Calculations with VASP at the PBEsol level are used to find the biaxial strain in the (100) plane at which Nb2Ge2BiSb (P4mm) has a strain normal to the plane of 1.341 % ± 0.100 %. Runs exist for -1.6, -0.8, +0.8 and +1.6 % only. Other settings are not covered.

At +0.8 %, the first calculation yields -0.586 %. Value so far: too low. Physically, a crystal that is stretched in a plane usually gets thinner across it. The search therefore moves to -0.8 %, with the result 0.612 %.

A straight line through the last two runs reaches the target at about -1.77 %. The nearest available setting is -1.6 %, which gives 1.274 %. This value meets the target within the tolerance, and the search is finished after three runs.